## Dependence of the minimum optical phonon frequency of Al3GaO6 (Cm) on biaxial strain in the (010) plane

The question is at which biaxial strain in the (010) plane the minimum optical phonon frequency of Al3GaO6 (Cm) comes to 161.5 cm⁻¹ to within 0.6 cm⁻¹. It is answered by calculations with r2SCAN in the unnamed code. Only the settings 0, +1.5, +3 and +4.5 % are available for the calculations.

The first run is made at 0 % and gives 163.1 cm⁻¹. The first run used an end setting of the range and its result was too high, so only settings on one side remain. The next is +3 %, which gives 157.4 cm⁻¹. A straight line through the last two runs reaches the target at about +0.8 %. The nearest available setting is +1.5 %, which gives 161.2 cm⁻¹. This meets the target of 161.5 cm⁻¹ within the tolerance, and the search stops here.

Each of the runs described is set out in the table that follows, in the order performed.

```json
[
  {"strain (%)": 0, "min. optical phonon at Γ (cm⁻¹)": 163.1},
  {"strain (%)": 3, "min. optical phonon at Γ (cm⁻¹)": 157.4},
  {"strain (%)": 1.5, "min. optical phonon at Γ (cm⁻¹)": 161.2}
]
```